We ask at which strain along [0001] under uniaxial stress the transverse strain of AlGaIn2O6 (P-6m2) reaches -0.3 %, within 0.1 %. We answer this with MACE-MPA-0+D3(BJ) calculations in MACE. Calculations are available only at -1.6, -0.8, +0.8 and +1.6 %.

Our first run uses -1.6 % and returns 0.5 %.

The current result is too high. It is known that a crystal that is stretched in one direction usually shrinks across it. This points to +0.8 %, which yields -0.2 %.

This is within the tolerance, so no further run is needed.